Finding a wanted elastic constant C12 within crystals of the CsCl type

Among 9 crystals of the CsCl type, one with an elastic constant C12 of 69.07 GPa, within 7.00 GPa, was sought. Candidates were calculated one after another with PBE in VASP.

Values of mean nearest-neighbour distance for all candidates were available from earlier calculations and are tabulated below.

| candidate | mean nearest-neighbour distance (Å) |
|---|---|
| InCu | 2.855 |
| AlRh | 2.599 |
| CuRu | 2.561 |
| RuGe | 2.629 |
| CeMg | 3.332 |
| CdCu | 2.776 |
| CoSi | 2.411 |
| TiZn | 2.725 |
| SrCd | 3.526 |

Among crystals of the CsCl type, a larger mean nearest-neighbour distance had mostly gone with a lower elastic constant C12 in earlier results. The search used this as a guide, within crystals of the CsCl type only.

1. Candidate 1, CuRu, gave an elastic constant C12 of 210.19 GPa.
2. Too high. A larger mean nearest-neighbour distance was sought, and CeMg, at 3.332 Å, gave 30.49 GPa.
3. Since the value fell short of the target, InCu was chosen for its smaller mean nearest-neighbour distance of 2.855 Å. Its result was 72.54 GPa.

This was the crystal sought, and the search for 69.07 GPa ended after three runs.